# The maximum zone-centre phonon frequency without LO shift we want: a search through crystals that contain zinc

The question is which of 14 crystals that contain zinc has a maximum zone-centre phonon frequency without LO shift of 139 cm⁻¹, within 30 cm⁻¹. I calculate the maximum zone-centre phonon frequency without LO shift with r2SCAN in the unnamed plane-wave code, one candidate at a time.

From earlier calculations, the candidates have the following values of mean nearest-neighbour distance.

| candidate | structure | mean nearest-neighbour distance (Å) |
|---|---|---|
| Mg2ZnSe2S | I-4m2 | 2.4656 |
| CaZnSi2O6 | C2/c | 1.7303 |
| La2ZnSiO6 | R-3 | 1.9572 |
| ZnSiAs2 | I-42d | 2.3875 |
| K4ZnP2 | R-3m | 2.8286 |
| ZnAl | R-3m | 2.7309 |
| Na2Zn | I4/mcm | 2.9282 |
| Li2ZnGeTe2Se2 | P1 | 2.4881 |
| ZnAg | P4/mmm | 2.7201 |
| Zn6SeS5 | P3m1 | 2.3434 |
| ZnCuS2 | P3m1 | 2.2782 |
| ZnHg3Te4 | P-43m | 2.7335 |
| ZrZnF6 | R-3 | 2.0157 |
| SrZnSn2O6 | P4/mmm | 2.1629 |

I let earlier results for crystals that contain zinc guide the choice. In those, the maximum zone-centre phonon frequency without LO shift is mostly lower where the mean nearest-neighbour distance is larger.

ZrZnF6 goes first, at 642 cm⁻¹. The value is too high. Next is ZnAg, with a larger mean nearest-neighbour distance of 2.7201 Å, and it gives 157 cm⁻¹. It falls within the tolerance, so this crystal is the one, found after two runs.